We look for the strain along [001] under uniaxial stress at which Al5Co2PtRu2 (P4mm) has a mean nearest-neighbour distance of 2.541 Å, within 0.001 Å, and run PBE calculations in VASP 6.6.1 to find it. We can run the calculations only at -2.4, -1.2, 0, +1.2 and +2.4 %.

The first run, at 0 %, gives 2.538 Å.

With the value too low, we turn to +1.2 %, because stretching a crystal usually moves its atoms apart. This run gives 2.541 Å.

The result falls within the tolerance, and we stop after two runs.